Goal: find the biaxial strain in the (001) plane that brings the volume per atom of GeO2 (rutile) to 9.30 Å³, give or take 0.02 Å³. Method: PBEsol, code: Quantum ESPRESSO 7.5. Only -1.6, -0.8, 0, +0.8 and +1.6 % are available as settings for a run.

Starting point: 0 %, which gives 9.44 Å³. Our last value was too high, and since stretching a crystal usually gives it more volume, we know where to look next. The run at -0.8 % gives 9.34 Å³.

We moved in the right direction, just not far enough. The next run is at -1.6 %, further on, and gives 9.24 Å³. We stop here with no setting that works. The results for -1.6 % and -0.8 % lie on either side of 9.30 Å³, and these two settings are next to each other, so there is nothing in between to try. Neither is within the tolerance. The closest is -0.8 %, giving 9.34 Å³, and a straight line between the two results crosses the target at about -1.12 %.